# LiCl (rock salt): setting the volume per atom by adjusting the pressure

You wanted to know what pressure brings the volume per atom of LiCl (rock salt) to 16.65 Å³, give or take 0.20 Å³. I ran PBE calculations in Quantum ESPRESSO to find out. Bear in mind that the only settings available for runs are 0, 2, 4 and 6 GPa.

Starting at 0 GPa, I obtained 17.08 Å³. So far the value had come out too high. As pressure lowers the volume per atom, the sensible next step was 4 GPa, and that run gave 15.44 Å³. As the target is bracketed by the runs at 0 GPa and 4 GPa, I chose a point in between, 2 GPa, which gave 16.15 Å³. None of the available settings gets within the tolerance. The target of 16.65 Å³ sits between the results for 0 GPa and 2 GPa, adjacent settings, and the better of them is 0 GPa with 17.08 Å³. A linear interpolation suggests the target would be reached at about 0.9 GPa.